This search looks for the biaxial strain in the (001) plane that gives Hf2Al3Cu (Cm) a mean nearest-neighbour distance of 2.5558 Å, within 0.0050 Å. All runs use PBEsol in VASP. Calculations can be done for -3, -2, -1 and 0 % and for no other settings.

Starting point: 0 %. Result: 2.5925 Å. The result is too high. From physics, stretching a crystal usually moves its atoms apart. That points to −2 % as the next setting. −2 % gives 2.5660 Å. The last two points on a straight line give about −2.8 % for the target. The run goes to −3 %, the nearest option, and gives 2.5419 Å. The search ends without a match. Settings −3 % and −2 % bracket the target of 2.5558 Å. Neither is close enough. −2 % comes closest, with 2.5660 Å. Interpolating between the two gives about −2.4 %.

Here are the runs, in the order in which they were done.

| strain (%) | mean nearest-neighbour distance (Å) |
|---|---|
| 0 | 2.5925 |
| −2 | 2.5660 |
| −3 | 2.5419 |